Lattice parameter a of YGeSbS4 (I-4m2) as a function of pressure

The aim is to set the pressure so that YGeSbS4 (I-4m2) reaches a lattice parameter a of 5.369 Å, to within 0.004 Å. Calculations with PBEsol in VASP 6.6.1 are used for this. We can only run the calculations at 0, 1, 2 and 3 GPa.

At 1 GPa, the starting point, the value is 5.400 Å. So far the value is too high. Since pressure usually shortens the lattice parameters, the search moves to 3 GPa. The result is 5.357 Å. On a straight line through the last two results, the target lies at about 2.4 GPa. At 2 GPa, the nearest available setting, we get 5.378 Å. The search ends without a match. Results for the neighbouring settings 2 GPa and 3 GPa bracket 5.369 Å, but neither is close enough. We keep 2 GPa, which gives 5.378 Å. A straight line between them meets the target near 2.4 GPa.